Which thickness of a film with (110) faces gives TiN (rock salt) a surface energy of 2.92 J/m², within 0.01 J/m²? We find out by calculation with PBEsol in VASP. Runs are available only at 4.5, 5.9, 7.4 and 8.9 Å.

First run: at 5.9 Å, the result is 3.04 J/m².

Too high so far. We cannot yet tell which way to move. The second run, at 8.9 Å, yields 2.93 J/m². This meets the target within the tolerance. The search took two runs.